# Adjusting the strain along [0001] under uniaxial stress to obtain a chosen mean nearest-neighbour distance for Mg4Zn3O7 (R-3m)

To find out at which strain along [0001] under uniaxial stress the mean nearest-neighbour distance of Mg4Zn3O7 (R-3m) equals 2.132 Å to within 0.001 Å, a series of MACE-MPA-0 calculations was run in MACE. Only the settings 0, +0.75, +1.5 and +2.25 % were available for the runs.

Starting at +0.75 %, the calculation returns 2.135 Å. It is known that stretching a crystal usually moves its atoms apart. As the current value was too high, this pointed towards 0 %, and that run returned 2.132 Å. Since this result lies within the tolerance, the search was complete after two runs.